We look for a crystal with an effective electron mass of 0.53 mₑ, within 0.02 mₑ, among 14 crystals that contain copper. Candidates are calculated one at a time with HSE06, using the unnamed plane-wave code. Earlier calculations give the minimum direct gap of each candidate, as listed below.

| candidate | structure | minimum direct gap (eV) |
|---|---|---|
| ZnGa2CdCu2S6 | P1 | 1.64 |
| TlCu2BSe4 | I-4 | 1.02 |
| ZnInCuSe3 | Cm | 0.96 |
| In2Cu2Te3S | C2 | 1.02 |
| ScZnCuSe3 | Cm | 2.25 |
| CdCu2SnSe3S | Cm | 0.82 |
| ScCuTe2 | I-42d | 2.06 |
| InCu2BSe4 | I-4 | 1.77 |
| Cu2B2Te3S | C2 | 1.63 |
| AlCu2BSe4 | I-4 | 2.65 |
| GaCu2BSe4 | I-4 | 2.12 |
| GaCuO2 | R-3m | 3.80 |
| HfZnCu2Se4 | I-4 | 2.48 |
| AlGa2Cu3O6 | C2/m | 2.81 |

Earlier results for crystals that contain copper show that those with a larger minimum direct gap mostly have a larger effective electron mass. This guides the choice of candidates. We start with Cu2B2Te3S, which gives 0.37 mₑ. That is too low. A candidate with a larger minimum direct gap is needed, so GaCu2BSe4 (2.12 eV) comes next and gives 0.15 mₑ. Contrary to the rule of thumb, GaCu2BSe4 moved the result further from the target. This shows that the minimum direct gap is not all that matters. We continue. Since the value is too low, the next choice is AlGa2Cu3O6, with a larger minimum direct gap of 2.81 eV. The result is 0.52 mₑ. This is the crystal the search was looking for.